### Which of the films with (110) faces that contain oxygen has the wanted electron affinity?

Out of 12 films with (110) faces that contain oxygen, we wanted the one whose electron affinity is 2.9 eV, give or take 0.2 eV. Each candidate was calculated in turn with HSE06@PBE, using GPAW. The crystal structures themselves had been relaxed beforehand with a different method, r2SCAN. We already have the band gap of each candidate from previous calculations. They are:

| candidate | crystal structure | film | band gap (eV) |
|---|---|---|---|
| BSbO4(110) | I4_1/amd | 8.9 Å | 3.369 |
| TaAlO4(110) | I4_1md | 6.9 Å | 5.393 |
| SnO2(110) | rutile | 10.1 Å | 2.236 |
| BaWO4(110) | I4_1/amd | 8.5 Å | 6.087 |
| SiGeO4(110) | I4_1md | 8.6 Å | 4.957 |
| SiO2(110) | C222_1 | 8.8 Å | 4.656 |
| Zn3SO2(110) | Cmc2_1 | 15.3 Å | 3.074 |
| ZrSiO4(110) | I4_1/amd | 9.4 Å | 6.318 |
| TaRhO4(110) | I4_1md | 7.1 Å | 2.088 |
| NaSbO2(110) | C2/c | 9.2 Å | 2.808 |
| Si2N2O(110) | Cmc2_1 | 4.7 Å | 4.872 |
| LuPO4(110) | I4_1/amd | 7.2 Å | 6.326 |

A helpful pattern from earlier work on films with (110) faces that contain oxygen is that those with a larger band gap mostly have a smaller electron affinity. We can use that to decide which candidate to try. Starting with TaAlO4(110), the calculated electron affinity is 3.8 eV. The value is too high. Going to a larger band gap leads to ZrSiO4(110) at 6.318 eV, which gives 2.7 eV. That is close enough to 2.9 eV, so the search stops with this crystal.